Determination of the strain along [0001] under uniaxial stress that gives LaAgO2 (R-3m) a prescribed minimum direct gap

For LaAgO2 (R-3m), the strain along [0001] under uniaxial stress is sought at which the minimum direct gap equals 2.932 eV, within 0.010 eV. Calculations with LDA, carried out in CP2K 2026.2, provide the answer. It should be understood that results can be obtained solely at -2, -1, 0, +1 and +2 %.

The first run, at -2 %, gives 2.756 eV.
A value that is too low at the extreme setting used first confines the search to one side. Accordingly, the next run is made at 0 % and gives 2.904 eV.
Although the change moved toward the target, it fell short, so the search proceeds further, to +1 %. The result there is 2.973 eV.
No available setting meets the tolerance. The results for 0 % and +1 %, which are neighbours, enclose the target of 2.932 eV, and linear interpolation between them places it at about +0.4 %. The nearest result is that of 0 %, namely 2.904 eV.